The minimum optical phonon frequency of crystals of space group P-3m1 and a search for a target value

Which of 12 crystals of space group P-3m1 has a minimum optical phonon frequency of 82.8 cm⁻¹, within 3.0 cm⁻¹? We calculate the minimum optical phonon frequency with PET-OMat-S in UPET 0.3.1, one candidate at a time. We already know the bulk modulus of each candidate from earlier calculations:

| candidate | bulk modulus (GPa) |
|---|---|
| AlAgTe2 | 53.71 |
| Hf2Ti4CN | 124.01 |
| Mn3HgTe4 | 14.07 |
| Fe2Co3Ge | 167.92 |
| BaSrIn4P4 | 48.44 |
| Zr2MoN3 | 250.49 |
| CaMn3Te4 | 37.26 |
| CdAuSn2 | 40.90 |
| Al2PdSi2 | 88.49 |
| ZrTa2N3 | 290.51 |
| Zr5TaSi2C4 | 171.28 |
| MgSn2Se2S | 55.79 |

We can lean on earlier results for crystals of space group P-3m1. In those, crystals with a higher bulk modulus mostly had a higher minimum optical phonon frequency. The choice follows this trend. Our first calculation is for Hf2Ti4CN. It gives 29.2 cm⁻¹. We are below the target. So we look for a higher bulk modulus. Zr2MoN3, at 250.49 GPa, gives 134.7 cm⁻¹. From the last two results, a straight line points to a bulk modulus of roughly 188.27 GPa. We take Zr5TaSi2C4, with 171.28 GPa, as the closest. It gives 55.7 cm⁻¹. After three runs, the search stops here without a match. The results so far, read together with the rule that guided the search, put the wanted bulk modulus between 171.28 GPa and 250.49 GPa. None of the untried candidates falls in that range. The closest result was for Zr5TaSi2C4, at 55.7 cm⁻¹.